We have 12 fluorine vacancies and want one whose defect formation energy is 5.27 eV, plus or minus 0.10 eV. One candidate at a time, we calculate it with PBEsol in VASP.

Each candidate's maximum shift of a host atom is already known from earlier calculations, and the table shows them.

```
candidate  crystal structure                                     defect  max. shift of a host atom (Å)
KBe2BO3F2                R32                F vacancy, cell of 35 atoms                          0.073
NaAuF4                I4/mcm                F vacancy, cell of 23 atoms                          0.210
K2NaAlF6               Fm-3m                F vacancy, cell of 39 atoms                          0.045
CaF2                fluorite                F vacancy, cell of 47 atoms                          0.030
CrF3                    R-3c                F vacancy, cell of 31 atoms                          0.071
BaF2                fluorite                F vacancy, cell of 23 atoms                          0.022
BaBrF                 P4/nmm                F vacancy, cell of 23 atoms                          0.039
Lu2YF9                 P-3m1  F vacancy (site 1 of 5), cell of 35 atoms                          0.099
Mg3ZnF8                 Immm  F vacancy (site 1 of 3), cell of 35 atoms                          0.043
Zr3PbO4F6              Fm-3m                F vacancy, cell of 27 atoms                          0.165
Li2MnF6             P4_2/mnm  F vacancy (site 1 of 2), cell of 35 atoms                          0.387
K2SiF6                 Fm-3m                F vacancy, cell of 35 atoms                          0.065
```

The choice is guided by earlier results for fluorine vacancies, in which a larger maximum shift of a host atom mostly came with a lower defect formation energy.

We start with the F vacancy in NaAuF4, and its defect formation energy comes out at 3.10 eV. The value is below the target, so we move to the F vacancy in KBe2BO3F2, with its smaller maximum shift of a host atom of 0.073 Å. It gives 6.70 eV. A straight line through the last two results puts the target at a maximum shift of a host atom of about 0.127 Å. Of the crystals left, the F vacancy in Lu2YF9 comes nearest with 0.099 Å, and it gives 6.45 eV. The result is above the target, so we pick a crystal with a larger maximum shift of a host atom, namely the F vacancy in Zr3PbO4F6 at 0.165 Å, and get 5.71 eV. So where does that leave us? Going by the results so far and the rule we used to steer the search, the crystal we want should have a maximum shift of a host atom somewhere between 0.165 Å and 0.210 Å. None of the candidates we haven't tried yet falls in that window. The closest we got was the F vacancy in Zr3PbO4F6, at 5.71 eV, so after four runs this is where the search ends without a match.